To determine which of 13 films that contain nickel has a density of states near the Fermi level of 1.69 states/eV per atom (tolerance 0.03 states/eV per atom), successive PBE calculations were performed in Quantum ESPRESSO, one candidate at a time. The mean nearest-neighbour distance of each candidate, as obtained in earlier calculations, appears in the table below.

| candidate | crystal structure | film | mean nearest-neighbour distance (Å) |
|---|---|---|---|
| NiPdSi2(010) | Pmc2_1 | 5.9 Å | 2.354 |
| Zn2NiCu(110) | P4/mmm | 5.8 Å | 2.492 |
| Ti2CoNiSi2(100) | Pmn2_1 | 5.5 Å | 2.377 |
| FeCoNi(100) | I4mm | 5.0 Å | 2.386 |
| NiPt3(111) | Cu3Au type | 9.0 Å | 2.703 |
| NiRuGe2(110) | P4/mmm | 4.3 Å | 2.531 |
| Hf2NiRu(110) | P4/mmm | 6.8 Å | 2.700 |
| LiNiO2(001) | I4_1/amd | 8.3 Å | 1.934 |
| CoNiSi4(101) | P4/mmm | 9.3 Å | 2.309 |
| ZrNiSi2(010) | Pmn2_1 | 17.2 Å | 2.447 |
| MnGaNi2(100) | I4/mmm | 5.7 Å | 2.478 |
| MnNi2Ge(110) | Heusler | 6.2 Å | 2.461 |
| ZrHfNi2(010) | – | 10 Å, Hf at the surface | 2.638 |

In previous work on films that contain nickel, crystals with a larger mean nearest-neighbour distance were found for the most part to have a higher density of states near the Fermi level. This observation informed the order in which candidates were examined.

The initial candidate was Ti2CoNiSi2(100), whose density of states near the Fermi level came out at 1.02 states/eV per atom. Since the value was too low, Hf2NiRu(110) was calculated next, its mean nearest-neighbour distance of 2.700 Å being larger. The result was 0.76 states/eV per atom. The calculation for Hf2NiRu(110) moved the result in the wrong direction, showing that other factors besides the mean nearest-neighbour distance play a part. The search went on. To raise the value, a candidate with a larger mean nearest-neighbour distance was selected. NiPt3(111), with 2.703 Å, gave 1.71 states/eV per atom. This crystal thus satisfies the target of 1.69 states/eV per atom and concludes the search.